# Search among crystals of space group I4/mmm that contain iron for a specified transverse speed of sound

From a set of 14 crystals of space group I4/mmm that contain iron, a crystal with a transverse speed of sound of 4.47 km/s (tolerance 0.07 km/s) is sought. The calculations are carried out with PBEsol in the unnamed code, for one candidate at a time. The following table lists the candidates together with their mean atomic mass, which is already known.

```
candidate	mean atomic mass (u)
V7Fe	51.55
MnFe2Pt5	142.75
Ba2Fe2Se2OF2	66.48
FeSiGe	52.19
Al3Fe2	38.53
LaFe2As2	80.09
AlFe7	52.24
Fe2NiPt5	143.22
Fe2Ni5Pd	63.95
Fe3Co5	57.78
Al3Fe4	43.48
FeCo8	58.59
Sc2Zn4FeGe2	61.39
Fe2NiPd5	87.81
```

The search is guided by earlier results for crystals of space group I4/mmm that contain iron: in these, a higher mean atomic mass is mostly accompanied by a lower transverse speed of sound. Calculated first, MnFe2Pt5 gives a transverse speed of sound of 2.41 km/s. Too low. The search turns to Al3Fe2, whose mean atomic mass of 38.53 u is lower, and finds 4.47 km/s. This crystal therefore meets the target of 4.47 km/s within the tolerance and is the one sought.